## Tuning the ionisation energy of GeSnSe2S2 (single layer) by strain along a shortest lattice vector under uniaxial stress

Using GPAW with PBEsol, the search determines the strain along a shortest lattice vector under uniaxial stress at which the ionisation energy of GeSnSe2S2 (single layer) equals 6.004 eV, within a tolerance of 0.020 eV. No runs can be made between the listed settings, which are -2.4, -1.2, 0, +1.2 and +2.4 %.

The initial run is made at 0 % and returns 5.888 eV. As the result is too low and the direction of change is not yet known, the workflow tries +1.2 % next and obtains 5.994 eV. Since the result falls inside the tolerance, the search is complete after two runs.